Selecting among crystals that contain platinum a crystal with a chosen density

In this example we ask which of 11 crystals that contain platinum has a density of 14.6 g/cm³, within 0.2 g/cm³. The density is calculated for one candidate at a time, using EAM in LAMMPS. The table below gives the mean atomic mass of each candidate, which is known in advance.

| candidate | structure | mean atomic mass (u) |
|---|---|---|
| Fe3Ni2Pt | P3m1 | 80.00 |
| CoNiPt2 | P3m1 | 126.95 |
| Fe4Co3Pt | Im-3m | 74.41 |
| Co3Pt3Mo2 | P-4m2 | 119.24 |
| Fe2Co2NiPt | P4/mmm | 80.55 |
| Fe2Ni3Pt3 | Pmm2 | 109.13 |
| Cu2Pt | cubic Laves | 107.39 |
| Fe5Ni4AgPt2 | Pmm2 | 84.34 |
| Al2Ni3Pt3 | Pmmm | 101.91 |
| Al3CuPt | P3m1 | 67.91 |
| AlCu3Pt | R3m | 82.54 |

It helps to know a trend seen in earlier results for crystals that contain platinum: a higher mean atomic mass usually comes with a higher density. We rely on this trend when picking candidates.

To begin with, we calculate Fe3Ni2Pt and find a density of 11.6 g/cm³.

The result lies below the target. We therefore turn to Cu2Pt, which has a higher mean atomic mass of 107.39 u, and obtain 14.6 g/cm³.

With this result we have found the crystal we were looking for, and no further candidates need to be examined.